## Matching a required minimum direct gap within a set of crystals that contain silicon

The task is to find which of 9 crystals that contain silicon has a minimum direct gap of 3.0 eV, within 0.1 eV. The minimum direct gap is calculated for one candidate at a time with PW91 in GPAW. The crystal structures were relaxed beforehand with a different method, PBEsol.

The mean atomic mass of each candidate is already known and is listed below.

| candidate | structure | mean atomic mass (u) |
|---|---|---|
| SnSiO4 | C2 | 35 |
| Si3GeSn2 | Imm2 | 66 |
| Si3GeSn2N8 | Pm | 36 |
| SiO2 | P3_121 | 20 |
| HfSiSn2O8 | P2/m | 48 |
| Si3GeO8 | P3 | 24 |
| SiGeSnO6 | P2 | 35 |
| SiC | wurtzite | 20 |
| HfTi2SiO8 | Pmm2 | 36 |

Earlier results for crystals that contain silicon show that those with a higher mean atomic mass mostly have a smaller minimum direct gap. The search uses this to choose the next candidate.

1. The first run, for Si3GeSn2N8, yields a minimum direct gap of 2.0 eV.
2. With the value too low, Si3GeO8 follows, with a lower mean atomic mass of 24 u. It yields 5.0 eV.
3. Since the value is above the target, a crystal with a higher mean atomic mass is chosen next. This is SnSiO4, at 35 u, and it gives 3.1 eV.

The result is close enough to the target, and the search stops at this crystal.